### The minimum optical phonon frequency of crystals of space group Amm2 that contain arsenic: a search for a set value

We search among 10 crystals of space group Amm2 that contain arsenic for one with a minimum optical phonon frequency of 37 cm⁻¹. A difference of 2 cm⁻¹ is allowed. Each candidate is calculated in turn with PET-OMAD-S in UPET. The table shows the bulk modulus for each candidate. These values come from earlier calculations.

```
candidate    bulk modulus (GPa)
Cu8SbAs3                    113
ZrHf3As3C                   138
Al4Sb3As                     53
Al4As3P                      71
GaIn3Sb3As                   44
Al4AsP3                      79
GaIn3AsN3                   106
Al2In2BiAs3                  52
Y2GaSn2As                    69
Al2In2SbAs3                  55
```

Earlier results for crystals of space group Amm2 that contain arsenic show a pattern. Those with a higher bulk modulus mostly have a higher minimum optical phonon frequency. We use this to choose the next candidate.

The first candidate is Cu8SbAs3. Its minimum optical phonon frequency comes out as 42 cm⁻¹. This is too high. So we pick a crystal with a lower bulk modulus: GaIn3AsN3, with 106 GPa. It gives 63 cm⁻¹. The result for GaIn3AsN3 moved away from the target, against the rule of thumb. So the bulk modulus is not all that counts. We continue the search. With the result too high, the search moves to Al2In2SbAs3, whose bulk modulus of 55 GPa is lower, and obtains 36 cm⁻¹. The result is close enough to 37 cm⁻¹, and the search stops here.